**Matching a wanted effective electron mass within crystals of three elements**

Target: an effective electron mass of 0.57 mₑ within 0.05 mₑ, among 13 crystals of three elements. Each candidate is calculated in turn with PBEsol in Quantum ESPRESSO.

The table lists the minimum direct gap of each candidate, as obtained in earlier calculations.

| candidate | minimum direct gap (eV) |
|---|---|
| NaAgCl2 (P-3m1) | 1.48 |
| MgGeO2 (P3m1) | 1.19 |
| SrCa2Sb2 (P-3m1) | 1.77 |
| Ga2CdSe4 (I-4) | 1.35 |
| KCuO (I4/mmm) | 1.38 |
| CaPbF4 (P2_1/m) | 4.97 |
| Li2CuCl3 (P-3m1) | 2.49 |
| SiGeO4 (P6_3) | 4.44 |
| Li2SiN2 (I4/mmm) | 1.64 |
| Mg2TiO4 (Imma) | 2.73 |
| ScBO3 (R-3c) | 4.27 |
| GaInS3 (R32) | 0.59 |
| CsClO3 (R3m) | 5.19 |

For crystals of three elements, earlier results link a larger minimum direct gap mostly to a larger effective electron mass. The search uses this to choose candidates. The search starts with NaAgCl2, whose effective electron mass comes out as 0.39 mₑ. To bring the value up, SrCa2Sb2 with a larger minimum direct gap (1.77 eV) is calculated next: 0.54 mₑ. The result is within the tolerance, and this crystal is the one sought.